**Searching over the share of Si replaced by Ge for a wanted density of Si4PbC5 (R3m)**

We look for the share of Si replaced by Ge at which Si4PbC5 (R3m) has a density of 5.74 g/cm³. A result within 0.08 g/cm³ of this counts as a match. All runs use PET-OMat-S in UPET. Before we look for an answer, keep in mind that calculations can only be run at a fixed set of settings, namely 0, 25, 50, 75 and 100 %.

To start, we run the calculation at 75 %. It gives 6.53 g/cm³. We are too high so far. A single run does not show which way to go, so a second run at 50 % is needed. It gives 6.14 g/cm³.

A straight line through the last two runs reaches the target at about 24 %. The nearest setting available is 25 %, and it gives 5.73 g/cm³. The result at 25 % is 5.73 g/cm³, and this is close enough to 5.74 g/cm³. In total we needed three runs.

For reference, here are all the runs from this example, listed in the order they were made.

```
share replaced (%)  density (g/cm³)
75                             6.53
50                             6.14
25                             5.73
```